# Screening crystals that contain indium for a wanted band gap

Among 11 crystals that contain indium, we search for one with a band gap of 1.2 eV within 0.1 eV, calculating each candidate separately with r2SCAN in the unnamed plane-wave code.

The candidates and their known mean atomic masses are listed in the table.

| candidate | mean atomic mass (u) |
|---|---|
| AlGa4InAs3P3 (P1) | 62 |
| GaIn (CsCl type) | 92 |
| GaInS3 (C2/m) | 56 |
| Zn3AlInO6 (R3m) | 39 |
| Sc4Al3InN8 (P2/m) | 30 |
| Al2GaInP4 (Pm) | 45 |
| AlIn4Sb3N2 (R3m) | 88 |
| Ta3In (P4/mmm) | 164 |
| GaIn2B5N8 (Pm) | 29 |
| Al3In3Sb5As (Pmm2) | 92 |
| AlInAg2Te4 (P222_1) | 108 |

Among crystals that contain indium, a higher mean atomic mass has mostly come with a smaller band gap in earlier results. The search used this to decide which candidate to try.

We start with GaInS3, which gives a band gap of 0.7 eV. Since the value is too low, the next candidate is GaIn2B5N8, with a lower mean atomic mass of 29 u. Its result is 1.2 eV. This crystal meets the target within the tolerance, which ended the search after two runs.